Question: which of 12 crystals of three elements has a minimum direct gap of 1.4 eV, within 0.1 eV? The minimum direct gap is calculated one candidate at a time with r2SCAN+rVV10 in the unnamed code. The candidates and their formation energies, as found in earlier calculations, are as follows.

```
candidate  structure  formation energy (eV/atom)
GePbSe2         P4mm                      -0.230
ScIn3O6           R3                      -2.382
Sc6BN7          C2/m                      -1.643
MgCO3           R-3c                      -2.274
CaHfN2      I4_1/amd                      -1.777
HgPbS2          P3m1                      -0.334
AlGeTe3        P-31m                      -0.295
Pb2TeSe          R3m                      -0.340
Ba3SrO4        Pm-3m                      -2.848
LiGaS2         I-42d                      -1.249
Be3CdO4        I-42m                      -2.355
SnPbF4        P4/nmm                      -2.531
```

For crystals of three elements, earlier results link formation energy and minimum direct gap: where the formation energy is higher, the minimum direct gap is mostly smaller. This sets the order of the search.

1. The search starts at LiGaS2, which gives a minimum direct gap of 3.6 eV.
2. Above target. Next is GePbSe2, with a higher formation energy of -0.230 eV/atom: 0.8 eV.
3. Drawing a straight line through the last two results gives about -0.448 eV/atom for the formation energy. Of those left, Pb2TeSe (-0.340 eV/atom) is nearest: 1.4 eV.

This crystal matches the target within the tolerance, which ends the search after three runs.